Which of 11 crystals that contain gallium has a band gap of 1.026 eV, within 0.100 eV? To find out, we calculate the band gap with r2SCAN in the unnamed plane-wave code for one candidate after another. The mean nearest-neighbour distance of each candidate is known from earlier calculations and is listed below.

| candidate | structure | mean nearest-neighbour distance (Å) |
|---|---|---|
| Ga2InSn3 | I-4m2 | 2.8871 |
| AlGa2InO6 | R3 | 1.9314 |
| AlGa3GeSb2Te | Cm | 2.5333 |
| GaAuSnS4 | I-4 | 2.3415 |
| GaAlAs2 | P4/mmm | 2.6456 |
| AlGaW2B2 | C2/m | 2.1613 |
| Sc3Al3GaB5N12 | P31m | 1.6982 |
| GaAs | wurtzite | 2.4513 |
| AlGaAsP | I2_12_12_1 | 2.3921 |
| YGa2In3N6 | P3m1 | 2.2686 |
| NbGaO4 | Cmmm | 1.9774 |

Earlier results for crystals that contain gallium show that those with a larger mean nearest-neighbour distance mostly have a smaller band gap. This guides the choice of the next candidate. We start with GaAlAs2. Its band gap is 0.000 eV. The value lies below the target. The next candidate, GaAuSnS4, has a smaller mean nearest-neighbour distance of 2.3415 Å and yields 1.266 eV. Drawing a straight line through the last two results, we expect the target near a mean nearest-neighbour distance of 2.3991 Å. AlGaAsP, with 2.3921 Å, is the nearest remaining candidate and gives 1.791 eV. The result for AlGaAsP moved away from the target, against the rule of thumb, so the mean nearest-neighbour distance is not all that counts. The search continues. Since the result exceeds the target, the next choice is AlGa3GeSb2Te, whose mean nearest-neighbour distance of 2.5333 Å is larger. It yields 0.590 eV. A straight line through the two latest results meets the target at a mean nearest-neighbour distance of about 2.4820 Å, so the next candidate is GaAs, at 2.4513 Å. It yields 0.970 eV. The search therefore ends with this crystal.